This brief records a search among 8 crystals with the Heusler structure that contain tin for a density of 8.95 g/cm³ (tolerance 0.20 g/cm³). Each candidate is calculated in turn with VASP 6.6.1 at the OFR2 level.

The table below gives the known mean atomic mass for every candidate.

```
candidate  mean atomic mass (u)
LuPd2Sn                   126.6
MnAg2Sn                    97.3
MnPd2Sn                    96.6
MnAu2Sn                   141.9
TiPd2Sn                    94.9
ScPd2Sn                    94.1
MnPt2Sn                   141.0
MnCo2Sn                    72.9
```

The selection is guided by a trend seen in earlier results for crystals with the Heusler structure that contain tin: those with a higher mean atomic mass tend to have a higher density.

The first candidate is MnPd2Sn, with a density of 10.07 g/cm³. The last value being too high, ScPd2Sn follows, with a lower mean atomic mass of 94.1 u. It returns 9.08 g/cm³. This is the crystal that was sought, and the search ends here.